Finding the share of Pb replaced by Cd that gives PbS (rock salt) a chosen maximum zone-centre vibration frequency

For PbS (rock salt) we are looking for the share of Pb replaced by Cd that gives a maximum zone-centre vibration frequency of 113.7 cm⁻¹, with a tolerance of 7.0 cm⁻¹. The calculations use MACE-MPA-0 in MACE. The list of possible settings is short: 0, 25, 50, 75 and 100 %. Nothing outside that list can be run.

The first run is at 75 %, and it gives 211.7 cm⁻¹.

That is too high, and from one run we can't tell which way to go. So we try 50 % as well, which gives 173.4 cm⁻¹.

A straight line through the two most recent points crosses the target at about 11 %. Running at the nearest setting, 0 %, gives 109.5 cm⁻¹.

Close enough, so no further runs are needed.